## Screening of crystals that contain magnesium for a given formation energy

The search covers 14 crystals that contain magnesium. Formation energy is calculated successively with PBE+D3 in SIESTA 5.4.2 until a value within 0.06 eV/atom of -2.29 eV/atom is found. Values of the volume per atom, known from earlier calculations, are:

| candidate | structure | volume per atom (Å³) |
|---|---|---|
| MgZnSn2O6 | R3 | 11.86 |
| MgCdHgTe3 | C222 | 33.96 |
| MgHgSe2 | P3m1 | 27.57 |
| MgZnCd2Se4 | P222_1 | 26.73 |
| MgZnGe2O6 | R3 | 10.22 |
| MgHgBr4 | P-4m2 | 32.85 |
| Mg8TeSeS6 | Pm | 24.52 |
| MgZnSi2O6 | R3 | 9.13 |
| MgZnSiGeO6 | R3 | 9.65 |
| MgZn2O3 | Cm | 12.16 |
| MgZnSe2 | R3m | 24.83 |
| Mg2SiGeN4 | Pc | 11.48 |
| MgZnSe2 | Cm | 24.87 |
| Mg3HgTeS3 | Cm | 25.72 |

Earlier results for crystals that contain magnesium show that those with a larger volume per atom mostly have a higher formation energy. This guides the choice of candidates. The search starts with MgHgSe2, which gives -0.80 eV/atom. Since the value is above the target, MgZnSi2O6 is chosen for its smaller volume per atom (9.13 Å³). Result: -2.61 eV/atom. Linear estimate from the last two results: volume per atom ≈ 12.39 Å³. Nearest remaining candidate: MgZn2O3 (12.16 Å³), result -2.01 eV/atom. Fitting a straight line to the last two points gives a volume per atom of about 10.75 Å³. MgZnGe2O6, at 10.22 Å³, is the nearest match left. It yields -1.99 eV/atom. With MgZnGe2O6, the search moved away from the target, showing that volume per atom is not all that counts. Since the value is above the target, MgZnSiGeO6 is chosen for its smaller volume per atom (9.65 Å³). Result: -2.30 eV/atom. This crystal is the one that was looked for.